The goal is to find the pressure that gives Zn2CdHgS4 (P3m1) a lattice parameter a of 3.970 Å, within 0.008 Å. Calculations with PBE in VASP 6.6.1 are used for this. We were limited to runs at 0, 2, 4, 6 and 8 GPa.

The search begins at 0 GPa. Here the result is 4.015 Å.

So far the result is too high. Since pressure usually shortens the lattice parameters, the next setting should be 2 GPa. The run with 2 GPa gives 3.966 Å. This value is close enough to 3.970 Å. No further runs are needed.